For Ta3N5 (Cmcm), the question is which thickness of a film with (001) faces yields a mean nearest-neighbour distance of 1.9738 Å, within 0.0020 Å. The answer is sought through PET-OMat-S calculations performed with UPET. The admissible settings are limited to 5.2, 10.3, 15.5 and 20.7 Å.

The run at 10.3 Å returns 1.9601 Å.

The value falls short of the target, and one run alone does not indicate the direction of change. A second run at 5.2 Å yields 1.9375 Å.

The previous step having gone the wrong way, the run at 15.5 Å, on the opposite side, follows. It returns 1.9747 Å.

With 1.9747 Å at 15.5 Å, the requirement is satisfied. In all, three runs were made.